The question addressed by these rev-vdW-DF2 calculations in Quantum ESPRESSO 7.5 is at which biaxial strain in the (110) plane the density of Mg3CdO4 (Pm-3m) equals 4.908 g/cm³, within a tolerance of 0.010 g/cm³. Runs can be performed at -1, 0, +1 and +2 %, and at no settings in between.

At 0 %, the first calculation gives a value of 4.836 g/cm³. At this point the result is too low. It is known that stretching a crystal usually lowers its density. This points the search toward -1 %, where the value is 4.902 g/cm³. Since this falls within the tolerance, the search is finished.